Calculations with MACE-MPA-0 in MACE are used to find out at which biaxial strain in the (001) plane the density of BaTiO3 (cubic perovskite) equals 6.112 g/cm³, within 0.020 g/cm³. Only the following settings are available for runs: -4.5, -3, -1.5 and 0 %.

At 0 %, the starting point, the result is 5.910 g/cm³. The value so far is too low. Since stretching a crystal usually lowers its density, the next setting should be −3 %. The run at −3 % gives 6.119 g/cm³. We have reached the target of 6.112 g/cm³ within the tolerance, which ends the search. For the exact value of 6.112 g/cm³, interpolation between the runs gives a setting of about −2.90 %.